For Ti3WO8 (C2/m), the biaxial strain in the (010) plane is varied until the volume per atom is within 0.010 Å³ of 11.256 Å³. The runs use CHGNet 0.3.0 in the chgnet package. No runs can be made at settings other than 0, +0.75, +1.5 and +2.25 %.

The first run, at 0 %, gives 11.091 Å³.
The last result is too low. Given that stretching a crystal usually gives it more volume, the search moves to +1.5 %. This setting yields 11.251 Å³.
This run is within the tolerance. No further settings are tried.